Below, the pressure is varied for HfSi2GeO8 (Pmmm) until its band gap lies within 0.009 eV of 1.456 eV. The calculations were done in GPAW with local orbitals with PBEsol. The crystal structures were relaxed beforehand with a different method, r2SCAN. Calculations are available only at the following settings: 0, 5, 10 and 20 GPa.

Starting at 0 GPa, we obtain 1.408 eV. The first run was made at an extreme setting, and the result was below the target. Only one side of the range is left to try. With 10 GPa the value is 1.506 eV. A straight line through the two latest points meets the target at roughly 4.9 GPa, so the next run is at the nearest available setting, 5 GPa. It yields 1.459 eV. This is within tolerance: 1.459 eV at 5 GPa. The search took three runs.